Question: at which pressure does the lattice parameter c of Ba2SnPbO6 (P4/mmm) reach 8.4014 Å, within 0.0100 Å? Calculations with PBE+D3 in VASP answer it. We can run at 0, 2.5, 5 and 10 GPa only.

A first run at 0 GPa yields 8.5129 Å. Because pressure usually shortens the lattice parameters, a value that is too high points to 5 GPa as the next setting. It gives 8.4076 Å. With this result inside the tolerance, the search is complete.